Finding the biaxial strain in the (111) plane that gives TaFePb2O6 (Fm-3m) a target mean nearest-neighbour distance

The task is to find the biaxial strain in the (111) plane that gives TaFePb2O6 (Fm-3m) a mean nearest-neighbour distance of 2.1299 Å, to within 0.0020 Å. The runs use PET-OMat-S in UPET. Calculations are available only at the following settings: -2, 0, +1 and +2 %.

A first calculation at 0 % yields 2.1531 Å. The value so far is too high. Since stretching a crystal usually moves its atoms apart, the next run moves to -2 %, which gives 2.1292 Å.

This lies within the tolerance of the target, so the search ends after two runs. The runs, interpolated, give about -1.94 % as the setting for exactly 2.1299 Å.